We search among 11 crystals of space group Pm for one with a bulk modulus of 57.0 GPa within 2.0 GPa, computing one candidate after the other with PET-OMat-S+D3(BJ) in UPET. For each candidate, the table gives the mean nearest-neighbour distance known from earlier calculations.

```
candidate       mean nearest-neighbour distance (Å)
Ga2B2Sb2AsP                                  2.2195
W3MoTeSe4S3                                  2.4741
ZrSn3Se5S3                                   2.6296
HfSn3Se5S3                                   2.6263
Al2In2SbAsP2                                 2.4756
TiSn3Se5S3                                   2.5908
AlGaIn2Te2Se2                                2.5849
Zr2I3Br3                                     2.7699
Al8Se5S3                                     2.3767
Bi4Sb3AsTe6Se6                               2.9322
Nb3Al3N8                                     1.9028
```

To choose candidates, we use a trend from earlier results: among crystals of space group Pm, a larger mean nearest-neighbour distance mostly comes with a lower bulk modulus.

A first calculation for Zr2I3Br3 yields 15.1 GPa. That is too low, so we take a crystal with a smaller mean nearest-neighbour distance: W3MoTeSe4S3, with 2.4741 Å. It gives 57.1 GPa. With this the target 57.0 GPa is reached, and this crystal is our answer. The search uses two runs.